For W7Mo (P-4m2), we want a density of states near the Fermi level of 0.655 states/eV per atom (within 0.009 states/eV per atom) and ask which share of W replaced by Mn gives it. Calculations with PBEsol in VASP 6.6.1 were used to find out. The runs were limited to 0, 3.57, 7.14 and 14.29 %, so no other settings were available to us.

The first run, at 0 %, gives 0.467 states/eV per atom.

The value from the first run, at the extreme setting, was too low. With only one direction left to go, we moved on to 3.57 %. This run gave 0.500 states/eV per atom.

Since the last step helped but did not reach the target, we continued to 7.14 %, which gives 0.577 states/eV per atom.

The last step went the right way but not far enough, so we went on to 14.29 %. It gives 0.653 states/eV per atom.

That is within the tolerance, so the search stops here.